This search sought the biaxial strain in the (001) plane giving ZrHfSn2S8 (C2/m) a density of 4.753 g/cm³, within 0.020 g/cm³. All runs used PBEsol with VASP. Runs were possible only at -2.4, -1.2, 0, +1.2 and +2.4 %.

The first run, at 0 %, gave 4.606 g/cm³. The last value came out too low. As stretching a crystal usually lowers its density, the appropriate side was clear, and −2.4 % produced 4.788 g/cm³. The target lay between the results at −2.4 % and 0 %, so the next run was at −1.2 %, between them. It gave 4.697 g/cm³. Between −2.4 % and −1.2 %, adjacent among the available settings, the result passed through 4.753 g/cm³. Neither run was within the tolerance, however. The best was −2.4 % (4.788 g/cm³). Linear interpolation placed the target at roughly −1.9 %.